## Determination of the biaxial strain in the (10-10) plane at which PbSb2O6 (P-31m) attains a prescribed static permittivity

The aim is to find the biaxial strain in the (10-10) plane that brings the static permittivity of PbSb2O6 (P-31m) to 17.13, within 0.20. This is done by a sequence of calculations with r2SCAN in the unnamed plane-wave code. The settings open to calculation are restricted to 0, +0.8, +1.6 and +2.4 %.

The first run, at 0 %, gives 16.09. A value that is too low was obtained in the first run, which used the end point of the range of settings. The remaining settings all lie on one side of it, and +1.6 % is taken next. It gives 18.62.

A linear estimate from the last two runs places the target at about +0.66 %. The run is therefore made at +0.8 %, the nearest available setting, and yields 17.17. This is within the tolerance, and the search ends.